At what biaxial strain in the (010) plane does the volume per atom of Si3SnO8 (C2/m) come to 8.953 Å³, within 0.020 Å³? Calculations with rigid-ion Morse in LAMMPS provide the answer. Only a fixed set of settings could be run, namely -3, -2, -1 and 0 %.

At 0 %, the first calculation yielded 9.170 Å³. It is known that stretching a crystal usually gives it more volume. Because the current value was too high, this pointed to −1 % as the next setting, and the run there gave 9.065 Å³.

The last two runs, joined by a straight line, point to about −2.1 %. I therefore calculated at −2 % and obtained 8.964 Å³. Since this value lies within the tolerance, no further runs were needed, and the search took three runs in total.